### Setting the lattice parameter c of LaTi2SbO6 (Cm) by pressure

At which pressure does the lattice parameter c of LaTi2SbO6 (Cm) reach 7.79 Å, within 0.01 Å? PBEsol calculations in VASP answer this. No setting other than 0, 4, 8 and 16 GPa can be run.

The first run, at 8 GPa, gives 7.74 Å. The value so far is too low. Since pressure usually shortens the lattice parameters, the next run uses 0 GPa, which gives 7.90 Å. A straight line through the last two runs reaches the target at about 5.5 GPa. The nearest available setting, 4 GPa, gives 7.81 Å. No setting meets the tolerance. The results for 4 GPa and 8 GPa bracket the target of 7.79 Å, but neither lies within tolerance. The closest is 4 GPa, at 7.81 Å. A straight line between the two results reaches 7.79 Å at about 5.1 GPa.